Among 11 crystals that contain calcium, a crystal is sought whose bulk modulus is 146.20 GPa, within 5.00 GPa. Each candidate is calculated in turn with MACE-MPA-0, using MACE.

The table below lists the formation energy for each candidate, taken from earlier calculations.

| candidate | structure | formation energy (eV/atom) |
|---|---|---|
| Ca4BiPO | I4mm | -1.6269 |
| Ba2SrCa3Hg4 | Pm | -0.4337 |
| Ca2CdC3N6 | C2/m | -0.6667 |
| Ba2SrCaTi4O12 | I4/mmm | -3.2342 |
| CaLi2Si | Pm-3m | -0.0945 |
| CaAlCdSi2 | P3m1 | -0.1499 |
| CaSeO4 | P6_222 | -1.8218 |
| CaMgRh4O8 | F-43m | -1.4433 |
| BaSrCa2Sb2O | I4mm | -1.6928 |
| BaCa2Sb2 | Cmc2_1 | -1.0379 |
| Ca2PtRhO6 | C2/m | -1.7878 |

The choice is guided by earlier results for crystals that contain calcium: in these, a higher formation energy mostly accompanies a lower bulk modulus. The first candidate is Ba2SrCaTi4O12, whose bulk modulus comes out as 173.96 GPa. The result exceeds the target, so the search turns to a higher formation energy. With Ca2PtRhO6, whose formation energy is -1.7878 eV/atom, the value is 143.18 GPa. This crystal is the one sought, and the search ends here.